At what biaxial strain in the (110) plane does the minimum direct gap of NaNbO3 (P4/mbm) reach 3.62 eV, to within 0.01 eV? We answer this with calculations using HSE06@PBE in GPAW. Before these calculations, the structures were relaxed with a different method, PBE. We can carry out runs at -1, 0, +1 and +2 % and at no other settings.

At 0 %, the starting point, the result is 3.81 eV.
This is too high, and a single run does not tell us which way to go. A second run at -1 % gives 3.88 eV.
By a straight-line estimate from the two latest runs, we need about +2.7 %. The closest setting is +2 %, which gives 3.63 eV.
This meets the tolerance, and no further runs are needed.